### Target mean nearest-neighbour distance for BaB6 (Pm-3m): search over biaxial strain in the (110) plane

Calculations with PET-OMAD-S+D3(BJ) in UPET are used to determine the biaxial strain in the (110) plane at which the mean nearest-neighbour distance of BaB6 (Pm-3m) equals 1.90 Å, within 0.01 Å. Calculations are available only at the following settings: -3.6, -2.4, -1.2 and 0 %.

Starting at -3.6 %, the calculation returns 1.87 Å.

It is known that stretching a crystal usually moves its atoms apart. As the value was too low, the search moved to -1.2 %, and the result was 1.90 Å.

This lies within the tolerance of the target value, and the search ends here.